The search covers 10 crystals of four elements, looking for an effective electron mass of 0.47 mₑ within 0.02 mₑ. I calculated the effective electron mass for one candidate at a time, with PBEsol in FLEUR MaX-R8.1. The structures were not relaxed with the same method. That step had been done with PBE beforehand. Previous calculations provide the minimum direct gap of all candidates, as follows:

| candidate | structure | minimum direct gap (eV) |
|---|---|---|
| Ba2TiPbO6 | P4/mmm | 0.972 |
| GaInHgTe4 | I-4 | 0.532 |
| Sr2ZrHfO6 | I4/m | 3.838 |
| NaLi6BiO6 | R-3m | 1.364 |
| AlGaInP3 | Imm2 | 1.274 |
| YBe2N2Cl | P-6m2 | 1.567 |
| LaBe2N2Cl | P-6m2 | 1.375 |
| Cd2PbSe2S | I-4m2 | 1.001 |
| NaBiSeS | I4_1md | 0.833 |
| Ba2ZrTiO6 | Fm-3m | 2.269 |

Earlier results for crystals of four elements show that those with a larger minimum direct gap mostly have a larger effective electron mass. That gives a sensible way to choose which candidate to try. The search begins with Ba2TiPbO6. Its effective electron mass is 0.28 mₑ. The result is below the target. I therefore moved to a crystal with a larger minimum direct gap, namely LaBe2N2Cl (1.375 eV), which gives 0.69 mₑ. Drawing a straight line through the last two points, the target should lie near a minimum direct gap of 1.159 eV. The closest remaining candidate is AlGaInP3 at 1.274 eV, which gives 0.12 mₑ. This is less than the target, which points toward a larger minimum direct gap. NaLi6BiO6, with 1.364 eV, gives 0.46 mₑ. This crystal is the answer, since its result is within the tolerance of the target.